# Search over thickness of a film with (11-20) faces for a target ionisation energy in GaAlSb2 (R3m)

We have been determining, by calculation with PBE in VASP 6.6.1, which thickness of a film with (11-20) faces gives GaAlSb2 (R3m) an ionisation energy of 4.75 eV to within 0.01 eV. The set of settings we were able to run comprises 6.6, 8.8, 11 and 13.2 Å and nothing else.

At 8.8 Å, the first calculation returned 4.70 eV.

That was lower than wanted, but one run could not show which way to go, so we probed at 13.2 Å as well and found 4.65 eV.

The last step went the wrong way, so we moved to the other side, to 6.6 Å, which gave 4.75 eV.

The result matches the target of 4.75 eV within the tolerance, and with three runs made the search was finished.